Target maximum gap near the Fermi level within point defects in crystals that contain aluminium

Target: a maximum gap near the Fermi level of 2.0 eV, within 0.2 eV, among 12 point defects in crystals that contain aluminium. Candidates are run one by one with PBE in VASP 6.6.1. Earlier calculations give the following distance to the site's neighbours for the candidates.

```
candidate  crystal structure                      defect  mean distance to neighbours (Å)
ScAl5N6                  R32                     16.7% C                           2.0852
Al2GaAs2P               P3m1   S-doped, cell of 24 atoms                           2.4715
Al2GaN3                P-3m1   S-doped, cell of 48 atoms                           2.2764
Al2GaBAs4                 Pm  Ge-doped, cell of 32 atoms                           2.5814
AlInCu2O4               R-3m  Hg-doped, cell of 32 atoms                           2.2924
AlGa2N3                   Cm                     5.56% S                           2.2881
Al2SiO5                 Pnma   Y-doped, cell of 32 atoms                           2.1960
AlInSbAs                 R3m  Pb-doped, cell of 28 atoms                           2.8713
KAlTeSe                 Fmmm  Pb-doped, cell of 32 atoms                           2.9314
Al5GaAs6                Pmm2   P-doped, cell of 24 atoms                           2.4102
ScAlO3                   R32  Ga-doped, cell of 40 atoms                           2.0448
AlP                 wurtzite  As-doped, cell of 36 atoms                           2.4522
```

Guide for point defects in crystals that contain aluminium, from earlier results: a larger distance to the site's neighbours mostly comes with a smaller maximum gap near the Fermi level.

For ScAl5N6 with 16.7% C, the first candidate, the result is 2.3 eV.

The result exceeds the target, so the search moves to a larger distance to the site's neighbours: Y-doped Al2SiO5 (2.1960 Å) yields 4.7 eV.

Y-doped Al2SiO5 goes the wrong way despite its distance to the site's neighbours. Other factors count too, and the search continues. Since the result is too high, we move to Ge-doped Al2GaBAs4, whose distance to the site's neighbours of 2.5814 Å is larger. Its result is 0.3 eV.

On a straight line through the last two points, the target lies near a distance to the site's neighbours of 2.4325 Å. As-doped AlP (2.4522 Å) is nearest and yields 1.9 eV.

With this result the search is complete: this crystal meets 2.0 eV.